Wanted is the pressure at which the minimum direct gap of Se2C (rutile) comes to 2.08 eV, give or take 0.05 eV. The answer comes from calculations with HSE06 in the unnamed plane-wave code. All calculations start from structures relaxed with r2SCAN+rVV10. The available settings are limited to 0, 1.5, 3, 4.5 and 6 GPa.

A first calculation at 0 GPa yields 2.94 eV.

The first run used an end setting. Its result is too high. So the remaining candidates all lie on one side. The run at 3 GPa comes next. It yields 2.26 eV.

The last step went the right way, but not far enough. The next run goes further, to 6 GPa. It gives 1.94 eV.

The linear estimate from the last two runs is about 4.7 GPa. The next run uses the nearest available setting, 4.5 GPa, and gives 2.10 eV.

This is within the tolerance. The search ends.